Among 9 crystals that contain hafnium, the search looks for a minimum direct gap of 0.95 eV, allowing 0.10 eV. Each candidate is calculated separately with revPBE in the unnamed code. Each candidate has a volume per atom from earlier calculations. These are listed below.

<table>
<tr><th>candidate</th><th>structure</th><th>volume per atom (Å³)</th></tr>
<tr><td>Zr3HfO8</td><td>P-4m2</td><td>11.755</td></tr>
<tr><td>HfO2</td><td>Pbca</td><td>12.012</td></tr>
<tr><td>HfO2</td><td>fluorite</td><td>11.205</td></tr>
<tr><td>HfO2</td><td>rutile</td><td>13.052</td></tr>
<tr><td>KLaHf2O6</td><td>P4/mmm</td><td>14.404</td></tr>
<tr><td>HfGe5N8</td><td>Pm</td><td>13.697</td></tr>
<tr><td>Zr3HfS8</td><td>P-4m2</td><td>21.157</td></tr>
<tr><td>HfO2</td><td>P4_2/nmc</td><td>11.642</td></tr>
<tr><td>KLaHf2S6</td><td>P4/mmm</td><td>24.971</td></tr>
</table>

The search is guided by earlier results for crystals that contain hafnium, in which a larger volume per atom mostly came with a smaller minimum direct gap.

First, HfO2 (fluorite) is calculated. Result: 3.79 eV.

This is too high, so the next candidate has a larger volume per atom: Zr3HfS8, with 21.157 Å³. It gives 0.92 eV.

The crystal meets the criterion, so no further candidate is needed. Total: two runs.